### Screening crystals of space group R3m by density

This section searches 13 crystals of space group R3m for a density of 2.79 g/cm³ within 0.20 g/cm³. Each candidate is calculated in turn with r2SCAN in the unnamed code. We start from the known mean atomic mass of the candidates, listed below.

\begin{tabular}{lr}
\hline
candidate & mean atomic mass (u) \\
\hline
PbS & 120 \\
BH12C3N & 4 \\
SiC3 & 16 \\
SiC & 20 \\
RbMgSbO3 & 47 \\
MgZnO2 & 30 \\
MoSe2 & 85 \\
ZnS & 49 \\
Si3Sn & 51 \\
Al & 27 \\
GaAlAs2 & 62 \\
WS2 & 83 \\
TiAl3 & 32 \\
\hline
\end{tabular}

For crystals of space group R3m, earlier results link a higher mean atomic mass to a mostly higher density, and the search relies on this link.

Our first calculation, for WS2, gives a density of 7.17 g/cm³. The value exceeds the target, so we move to BH12C3N, whose mean atomic mass of 4 u is lower. It gives 0.87 g/cm³. Drawing a straight line through the two latest results, we expect the target at a mean atomic mass of about 28 u. We take Al, at 27 u the closest left, and obtain 2.81 g/cm³. With this value within the tolerance, the search has found its crystal after three runs.